## Finding the strain along [010] under uniaxial stress that gives Ge2N2O (Cmc2_1) a desired volume per atom

Suppose we need the volume per atom of Ge2N2O (Cmc2_1) to be 13.472 Å³, within 0.020 Å³. Calculations with LDA in CP2K tell us which strain along [010] under uniaxial stress achieves this. Calculations are available only at the following settings: -2, -1, 0, +1 and +2 %.

Starting at 0 %, the result is 13.284 Å³. With the result too low, we can rely on a simple physical fact: stretching a crystal usually gives it more volume. The setting that this suggests next is +2 %, and it gives 13.471 Å³. This is within the tolerance, so the search ends here after two runs.